My goal was to find, among 15 films with (010) faces, one whose net spin moment per atom comes to 1.7 μB within 0.1 μB. I ran PBE calculations in SIESTA for one candidate at a time. All structures had been relaxed with PBEsol first, and I used them as they were.

Earlier calculations give the density of states near the Fermi level for each candidate, as follows:

| candidate | crystal structure | film | DOS within 0.2 eV of the Fermi level (states/eV per atom) |
|---|---|---|---|
| NbVO4(010) | P2_1/c | 7.1 Å | 0.5 |
| AlCo3B2(010) | – | 11 Å, Al at the surface | 0.7 |
| Mn2Fe3Ni5B10(010) | – | 7 Å, Mn at the surface | 0.5 |
| FeCoNi(010) | Imm2 | 7.0 Å | 1.1 |
| AlFeCo2(010) | – | 8 Å, Al at the surface | 0.9 |
| MnFeCo2(010) | – | 8 Å, Mn at the surface | 0.9 |
| TaCrO4(010) | Cmmm | 9.8 Å | 0.2 |
| FeCo2Ru(010) | – | 8 Å, Ru at the surface | 1.3 |
| Mn3AuPd2(010) | Cmmm | 6.0 Å | 0.6 |
| Fe3Co2Ni5B10(010) | – | 7 Å, Co at the surface | 0.5 |
| TiVO4(010) | Pc | 13.7 Å | 0.3 |
| FeNiB2(010) | – | 7 Å, Fe at the surface | 0.5 |
| MnMo(010) | Cmmm | 12.7 Å | 1.1 |
| CoNiCu(010) | Imm2 | 3.5 Å | 1.2 |
| FeNi3B4(010) | Amm2 | 7.1 Å | 0.4 |

Among films with (010) faces, a higher density of states near the Fermi level has mostly gone with a larger net spin moment per atom in earlier results. I let that steer which candidate to try.

For MnMo(010), my first calculation, I got 0.7 μB.

Too low. Next I took FeCo2Ru(010), whose density of states near the Fermi level is higher (1.3 states/eV per atom), and got 1.8 μB.

So this one fits, and I did not need to look further.